Runs with PBE in GPAW are to find the strain along [010] under uniaxial stress at which the density of Ru2SiGe (P2_1) is 9.045 g/cm³, within 0.004 g/cm³. Only -1.6, -0.8, 0, +0.8 and +1.6 % are available as settings.

Start at 0 %, giving 9.006 g/cm³. Value too low. Because stretching a crystal usually lowers its density, the search moves to -0.8 %. Result: 9.024 g/cm³. A straight line through the last two results points to about -1.73 %. -1.6 % is the nearest setting and gives 9.044 g/cm³. This is within tolerance, and the search ends after three runs.